# Setting the pressure to hit a target minimum direct gap for PbS (rock salt)

To find the pressure that gives PbS (rock salt) a minimum direct gap of 0.603 eV (within 0.020 eV), I ran VASP 6.6.1 with r2SCAN at several settings. We can only run it at 0, 1.5, 3 and 6 GPa.

At 0 GPa, the result was 0.703 eV. My first run was at an end of the range. The value came out too high. That leaves settings on one side only, so I moved to 1.5 GPa. It gives 0.610 eV. This lies within the tolerance of the target. The search took two runs.